We look for the pressure that brings the density of LaLuO3 (P3m1) to 8.7 g/cm³ within 0.1 g/cm³, calculating with PET-OMat-S in UPET. Calculations are available only at the following settings: 0, 4, 8 and 16 GPa.

Starting at 0 GPa, the result is 8.2 g/cm³. The present result is too low, and pressure raises the density. This points to 8 GPa as the next setting. There the value comes out at 8.7 g/cm³. The result lies close enough to the target of 8.7 g/cm³, and the search stops after two runs.